# Finding the biaxial strain in the (11-20) plane that gives CdSnO3 (R32) a wanted volume per atom

At which biaxial strain in the (11-20) plane does the volume per atom of CdSnO3 (R32) reach 13.324 Å³, within 0.020 Å³? We answer this with CHGNet 0.3.0 calculations in the chgnet package. The choice is limited to -1.6, -0.8, 0, +0.8 and +1.6 %, the only settings at which runs can be made.

Start with 0 %: the result is 13.476 Å³. The value is too high. Since stretching a crystal usually gives it more volume, the next setting to try is −1.6 %, which gives 13.281 Å³. Between −1.6 % and 0 % the result crosses the target. At −0.8 %, inside that range, it is 13.380 Å³. Neither −1.6 % nor −0.8 % lands within the tolerance, although their results lie on either side of 13.324 Å³. Of the two, −1.6 % comes closest, with 13.281 Å³. Linear interpolation suggests the target would be met at about −1.25 %.